What share of Ti replaced by Zr brings the lattice parameter a of Hf4Ti3IrSi8 (Pm) to 6.741 Å? We accept anything within 0.010 Å and find it with r2SCAN calculations in the unnamed code. Keep in mind that runs are possible only at 0, 33.3, 66.7 and 100 %, and at no other setting.

At 66.7 %, our first calculation comes out at 6.707 Å. The result is too low, and we need a second point to know which way to move. At 0 % we get 6.561 Å. The last step took us further from the target, so we switch sides and run at 100 %. The result is 6.781 Å. We end up with 66.7 % and 100 %, two neighbouring settings whose results bracket 6.741 Å without either falling within the tolerance. The closer one is 66.7 %, at 6.707 Å. A straight line between them crosses the target at about 82 %.